Screening crystals that contain beryllium by mean nearest-neighbour distance

This search goes through 13 crystals that contain beryllium one at a time, calculating the mean nearest-neighbour distance with MACE-MPA-0+D3(BJ) in MACE, until one reaches 2.2353 Å within 0.0200 Å.

The candidates with their known mean atomic mass:

| candidate | mean atomic mass (u) |
|---|---|
| BeF2 (P3_121) | 15.7 |
| Zn2Be3Cd2Se7 (R3m) | 66.8 |
| BeCd2HgS4 (Pmm2) | 70.3 |
| Be4CdTe4S (Imm2) | 69.1 |
| BeS (zinc blende) | 20.5 |
| BeSe (zinc blende) | 44.0 |
| Be3Cd3Se5S (P3m1) | 65.9 |
| BeCl2 (CdI2 type) | 26.6 |
| BeS (wurtzite) | 20.5 |
| Zn3Be2O5 (Imm2) | 29.4 |
| BeCl2 (Ibam) | 26.6 |
| Be2SiGeAs2P2 (P1) | 41.3 |
| ZnBe3Te4 (R3m) | 75.4 |

Among earlier results for crystals that contain beryllium, those with a higher mean atomic mass mostly have a larger mean nearest-neighbour distance, which guides the choice here.

1. First up is BeCl2 (Ibam): its mean nearest-neighbour distance comes out at 2.0269 Å.
2. Too low. A higher mean atomic mass should help, so BeSe (44.0 u) comes next, giving 2.2341 Å.

So BeSe is the answer, at 2.2341 Å, found in two runs.